Here 11 crystals of space group C222 are checked one at a time for a maximum zone-centre phonon frequency without LO shift of 382 cm⁻¹, to within 20 cm⁻¹, using PET-OMat-S in UPET. Earlier calculations give the volume per atom for each candidate:

```
candidate	volume per atom (Å³)
Ti2PdSi3	14.7
Nb2CrSi6	13.9
Hf3WO8	14.1
Ta2NbAl6	16.9
TiAl8Pt3	17.0
NiCuSn8	24.1
AuPdSn8	25.7
Ta2WSi6	14.3
Zr2CrSi6	15.1
ZrTi2NbO8	13.0
Ti3VO8	11.7
```

In earlier results for crystals of space group C222, the maximum zone-centre phonon frequency without LO shift was mostly lower where the volume per atom was larger. This helps decide which candidate to try.

1. The search opens with Hf3WO8, whose maximum zone-centre phonon frequency without LO shift is 792 cm⁻¹.
2. That is above the target. A crystal with a larger volume per atom should help, so AuPdSn8 (25.7 Å³) is next, giving 147 cm⁻¹.
3. The result is too low. We move to NiCuSn8, whose volume per atom is smaller at 24.1 Å³, and get 174 cm⁻¹.
4. The value falls short, so we pick TiAl8Pt3, with a smaller volume per atom of 17.0 Å³. Its result is 391 cm⁻¹.

This is the one. No further candidates are needed.